PBEsol calculations in VASP are used to find at which biaxial strain in the (0001) plane the strain normal to the plane of BaMg2Sb2 (P-3m1) equals -0.5 %, within 0.1 %. The accessible settings are limited to -1.6, -0.8, +0.8 and +1.6 %, and no intermediate values can be run.

At -1.6 %, the first run gives 1.1 %. At this stage the value is too high. Given that a crystal that is stretched in a plane usually gets thinner across it, +0.8 % is the setting to try next, and it gives -0.5 %. Here the result falls within the tolerance, which concludes the search.